The target is a band gap of 1.7 eV, with a tolerance of 0.2 eV, among 11 crystals of space group I-42d. Each candidate is calculated in turn with LDA in Quantum ESPRESSO. For the crystal structures, a prior relaxation with PBEsol was used. Known values of mean atomic mass for all candidates are listed here.

```
candidate	mean atomic mass (u)
LiInTe2	94
GaCuSe2	73
MgGeN2	31
LiAlTe2	72
LiBO2	12
LiGaTe2	83
MgZnO2	30
HfSi2N4	42
SiO2	20
GaAgTe2	108
Mg2GeO4	26
```

Within crystals of space group I-42d, earlier results point to a smaller band gap for those with a higher mean atomic mass, in most cases. This serves as a guide in the search.

The first candidate is GaAgTe2, and its band gap comes out as 0.2 eV. Since the value is below the target, a candidate with a lower mean atomic mass is chosen: LiGaTe2, at 83 u. Its result is 1.6 eV. This crystal is the one that was looked for, found after two runs.